# A target band gap among crystals of space group Cmc2_1

Here we have 8 crystals of space group Cmc2_1, and we want the one whose band gap is 1.448 eV, give or take 0.080 eV. The band gap of each candidate gets calculated with PBE in Quantum ESPRESSO 7.5, one after the other. So we start from what earlier calculations give for the volume per atom of each candidate:

| candidate | volume per atom (Å³) |
|---|---|
| PdBi | 21.91 |
| Ti2N2O | 16.67 |
| Rb2PbO3 | 21.32 |
| NaGe2N3 | 12.61 |
| Cs2PbO3 | 23.56 |
| PdPt2Te3 | 22.40 |
| K2PbO3 | 19.34 |
| Si2P2O | 18.97 |

So for crystals of space group Cmc2_1, earlier results say the volume per atom and the band gap mostly move in opposite directions. A larger volume per atom tends to mean a smaller band gap, and we pick on that basis.

1. The first candidate is Ti2N2O, and it gives 2.105 eV.
2. That is too high, so a crystal with a larger volume per atom comes next: K2PbO3, with a volume per atom of 19.34 Å³. It gives 1.324 eV.
3. A linear estimate from the last two results suggests a volume per atom of roughly 18.92 Å³. The nearest remaining candidate is Si2P2O, with 18.97 Å³, and it gives 1.493 eV.

Finally, Si2P2O comes out at 1.493 eV, close enough to 1.448 eV, and we stop after three runs.